The question addressed is at which share of Ba replaced by Sr the lattice parameter c of Ba3HfTi2O9 (P-3m1) comes to 7.09 Å, within 0.01 Å. It is answered with SevenNet-l3i5 calculations in SevenNet 0.13.0. Only the settings 0, 33.3, 66.7 and 100 % are available for runs.

At 33.3 %, a value of 7.06 Å is obtained in the first run. A second run at 66.7 % is needed, because the first value is too low and one run gives no direction. It yields 6.99 Å. The last step went the wrong way, so 0 %, on the other side, is run next. It gives 7.09 Å. With this, 7.09 Å is reached within the tolerance, and no further setting is tried.